The question was which of 11 crystals that contain magnesium had a bulk modulus of 56.8 GPa, within 3.0 GPa. We calculated the bulk modulus one candidate at a time, with MACE-MPA-0 in MACE.

Earlier calculations gave the formation energy of each candidate. The table lists them.

| candidate | formation energy (eV/atom) |
|---|---|
| MgCdO2 (Cm) | -1.932 |
| Mg2AgBiO4 (Pmc2_1) | -1.612 |
| CaMgH4 (P2_1/m) | -0.424 |
| Mg2Cu3O5 (Imm2) | -1.404 |
| Mg3Cd3SeS5 (P31m) | -1.016 |
| KMg2InS4 (I-42m) | -1.098 |
| Mg2Zn2SeS3 (P3m1) | -1.086 |
| MgGa2Sb2 (R-3m) | -0.151 |
| Mg4ZnHg3Te6Se2 (Cm) | -0.612 |
| Mg6SnO7 (R-3m) | -2.517 |
| MgZn2Cd2S5 (R3m) | -0.842 |

The choice followed earlier results for crystals that contain magnesium. In these, the bulk modulus was mostly lower where the formation energy was higher.

We started with Mg2AgBiO4. It gave 85.3 GPa. This was too high. We picked Mg2Zn2SeS3, with a higher formation energy of -1.086 eV/atom. The result was 58.9 GPa. The crystal matched the target. We stopped here.